The aim is to find the pressure at which HfTiSiGe (Pmm2) reaches a lattice parameter c of 4.72 Å, to within 0.01 Å. We use PBE calculations, run in VASP. The settings we can compute are limited to 0, 2, 4, 6 and 8 GPa.

At 0 GPa, the first run gives 4.76 Å. So far the result is too high. We know that pressure usually shortens the lattice parameters, and that points the search toward 2 GPa. The run with 2 GPa gave 4.69 Å. The target of 4.72 Å lies between the results for 0 GPa and 2 GPa, which are neighbouring settings, but neither is within the tolerance. The closer one is 2 GPa, with 4.69 Å. A straight line between the two results reaches the target at about 1.1 GPa.